Target band gap among crystals that contain bismuth

A crystal with a band gap of 1.465 eV, within 0.100 eV, is sought among 10 crystals that contain bismuth. One candidate at a time is calculated with r2SCAN+rVV10 in VASP. Structure relaxation had been done separately with PBEsol. For all candidates, the mean atomic mass is known in advance, as listed below.

| candidate | mean atomic mass (u) |
|---|---|
| AlBiO3 (R3c) | 56.8 |
| KHf2BiO6 (Amm2) | 70.1 |
| LiNbBi2O6 (Pm) | 61.4 |
| Bi2O3 (P-42_1c) | 93.2 |
| TlBiTe2 (R-3m) | 167.1 |
| AuBiSe4 (P2/m) | 120.3 |
| Ga4InBi3P2 (R3m) | 108.3 |
| Cs2AgBiBr6 (Fm-3m) | 106.2 |
| Ca3BiN (Pm-3m) | 68.6 |
| Ga2InBi2P (I-4m2) | 117.2 |

The choice of candidates is guided by earlier results for crystals that contain bismuth. In these, the band gap is mostly smaller when the mean atomic mass is higher.

The search starts with Bi2O3, which gives 1.729 eV. The value lies above the target. The next choice is Cs2AgBiBr6, with a higher mean atomic mass of 106.2 u. It gives 1.528 eV. This crystal meets the target within the tolerance. The search is complete.